Which of 10 films that contain silicon has an electron affinity of 3.557 eV, within 0.080 eV? The electron affinity is calculated with HSE06 in VASP 6.6.1, one candidate at a time. Geometries come from a prior relaxation with PBEsol. Values of band gap for the candidates, taken from earlier calculations:

| candidate | crystal structure | film | band gap (eV) |
|---|---|---|---|
| Mg5Si5Bi2As8(11-20) | – | 10 Å, Bi at the surface | 0.73 |
| LaTaSi2O8(100) | I-4m2 | 6.9 Å | 4.73 |
| Si2P2S(010) | Cmc2_1 | 12.5 Å | 1.94 |
| Si6SO11(10-11) | – | 14 Å, S at the surface | 2.38 |
| Sc2TiSiO7(010) | Cm | 8.7 Å | 5.65 |
| SiGeN2O(001) | P2_1 | 19.2 Å | 4.28 |
| TiSi3C4(11-20) | P3m1 | 6.3 Å | 1.88 |
| HfSiO4(110) | I4_1/amd | 9.3 Å | 6.11 |
| Si2Ge(100) | C2/m | 11.7 Å, H-capped | 1.66 |
| AlGaSi2O7(001) | – | 9 Å, Ga at the surface | 5.77 |

In earlier results for films that contain silicon, the electron affinity is mostly smaller where the band gap is larger. Candidates are chosen accordingly.

The search starts with Sc2TiSiO7(010), whose electron affinity comes out as 1.823 eV. Since the value is too low, the search moves to a smaller band gap: TiSi3C4(11-20) (1.88 eV), giving 3.598 eV. The result is within the tolerance, and this crystal is the one sought.